# Selection of a crystal by product of resistivity and mean free path from crystals of space group R3m

Target: a product of resistivity and mean free path of 10.7 ×10⁻¹⁶ Ω m², within 0.1 ×10⁻¹⁶ Ω m². Candidates: 11 crystals of space group R3m. Method: r2SCAN in the unnamed code, one candidate per run. Previous calculations provide the following volume per atom for the candidates.

<table>
<tr><th>candidate</th><th>volume per atom (Å³)</th></tr>
<tr><td>TiVC</td><td>11.987</td></tr>
<tr><td>TiWMoC2</td><td>11.642</td></tr>
<tr><td>ZrTiCN</td><td>11.209</td></tr>
<tr><td>ZrHfCN</td><td>12.317</td></tr>
<tr><td>HfTaCN</td><td>11.431</td></tr>
<tr><td>ZrTaCN</td><td>11.658</td></tr>
<tr><td>V2GaC</td><td>11.754</td></tr>
<tr><td>WMoN</td><td>12.007</td></tr>
<tr><td>TiTaCN</td><td>10.400</td></tr>
<tr><td>Hf2CO</td><td>15.276</td></tr>
<tr><td>ZrNbC</td><td>15.611</td></tr>
</table>

Earlier results for crystals of space group R3m show that those with a larger volume per atom mostly have a larger product of resistivity and mean free path. This guides the choice of candidates.

First, TiTaCN is calculated. Result: 8.4 ×10⁻¹⁶ Ω m². Too low. A crystal with a larger volume per atom is chosen, ZrTiCN (11.209 Å³), and gives 9.9 ×10⁻¹⁶ Ω m². A straight line through the two latest results gives a volume per atom of about 11.640 Å³. TiWMoC2 comes nearest with 11.642 Å³, and its result is 10.4 ×10⁻¹⁶ Ω m². A straight line through the last two results puts the target at a volume per atom of about 11.902 Å³. Of the remaining candidates, TiVC comes nearest (11.987 Å³) and gives 9.1 ×10⁻¹⁶ Ω m². TiVC moved the value away from the target. The volume per atom is therefore not the only factor, and the search continues. Since the value is below the target, the search moves to a larger volume per atom. ZrHfCN, at 12.317 Å³, yields 10.7 ×10⁻¹⁶ Ω m². The search ends with this crystal.